TaCu3Te4 (P-43m): finding the right share of Te replaced by Se for a target density

Here's the question. At what share of Te replaced by Se does the density of TaCu3Te4 (P-43m) reach 6.905 g/cm³, within 0.040 g/cm³? We answer it with PBEsol calculations in GPAW 26.7.0. We can't pick any setting we like. We can run at 0, 25, 50, 75 and 100 %, and only there.

The first run is at 100 %, and it gives 6.470 g/cm³.

The first run used the extreme setting. Its value came out too low. That leaves one direction. We try 75 % and get 6.694 g/cm³.

The straight line through the last two results reaches the target near 51 %. So next is 50 %, the closest we have. That gives 6.892 g/cm³.

Close enough to 6.905 g/cm³. We can stop.